A target mean nearest-neighbour distance for HfAl2CdO6 (P-3m1) and the biaxial strain in the (0001) plane that yields it

The mean nearest-neighbour distance of HfAl2CdO6 (P-3m1) depends on the biaxial strain in the (0001) plane. We look for the biaxial strain in the (0001) plane that gives 1.898 Å, within 0.001 Å. For this we run LDA calculations in GPAW. The runs are limited to -1.5, 0, +1.5 and +3 %.

The first setting tried is -1.5 %. It yields 1.893 Å.

The result so far is too low. We know that stretching a crystal usually moves its atoms apart. So the next run uses +1.5 %. It gives 1.897 Å.

The search ends here. At +1.5 % the value is 1.897 Å, which meets the target of 1.898 Å. It took two runs.